**Matching a given Debye temperature among crystals that contain zirconium**

Calculations with PET-MAD-S 1.6 in UPET 0.3.1 are used to identify, among 10 crystals that contain zirconium, a crystal with a Debye temperature of 533 K, within 20 K. Candidates are taken one at a time. The mean nearest-neighbour distance of each candidate, known from earlier calculations, is listed in the following table.

| candidate | structure | mean nearest-neighbour distance (Å) |
|---|---|---|
| Zr2CN | Pmmm | 2.298 |
| ZrSiO | P4/nmm | 2.242 |
| ZrAl4Cu | Cmme | 2.580 |
| Zr3Nb5Si8 | Pm | 2.522 |
| Zr3CN2 | P-3m1 | 2.296 |
| ZrHfPdSi | Pm | 2.650 |
| ZrHfTi2N4 | Cm | 2.156 |
| ZrTi2N3 | Immm | 2.140 |
| ZrTi3Si4 | Pm | 2.502 |
| Zr4AlSiN2 | P-6m2 | 2.430 |

Among crystals that contain zirconium, earlier calculations indicate that those with a larger mean nearest-neighbour distance generally have a lower Debye temperature, and the selection was made on this basis. For the first candidate, ZrAl4Cu, the Debye temperature comes out as 274 K. This result is too low, so a crystal with a smaller mean nearest-neighbour distance is taken next: Zr3CN2, with 2.296 Å. It gives 656 K. From the last two results, a linear estimate gives a mean nearest-neighbour distance of roughly 2.387 Å. The nearest remaining candidate, Zr4AlSiN2, has 2.430 Å and gives 521 K. Its value lies within the tolerance, and it is thus the crystal sought.